This record follows a search for the share of Mg replaced by Cd that brings the static permittivity of MgCN2 (R-3m) to 11.9, within 0.2. All runs used PBEsol in VASP. Results can be looked up for the settings 0, 33.3, 66.7 and 100 %, but not for any intermediate setting.

At 33.3 %, the first run gives 9.7. This value is too low. With only one run we cannot tell in which direction to move, so we try 66.7 % next and get 10.9. The last two runs, joined by a straight line, point to about 95 %. The nearest available setting is 100 %. It gives 11.8. That is close enough to the target of 11.9, and the search ends after three runs.